Which share of Al replaced by In gives AlN (zinc blende) a density of 3.3 g/cm³, allowing 0.2 g/cm³? The answer comes from calculations with r2SCAN+D4, run in the unnamed code. Runs can only be done at 0, 25, 50, 75 and 100 %. Nothing in between is available.

A first run at 75 % gives a value of 6.3 g/cm³. With the value too high and no trend from one run, the next calculation at 25 % gives 4.6 g/cm³. Not far enough yet, so the search moves on to 0 %, which gives 3.3 g/cm³. This lies within the tolerance, and the search ends.

Each run described in this section is given in the table, ordered by when it was made.

| share replaced (%) | density (g/cm³) |
|---|---|
| 75 | 6.3 |
| 25 | 4.6 |
| 0 | 3.3 |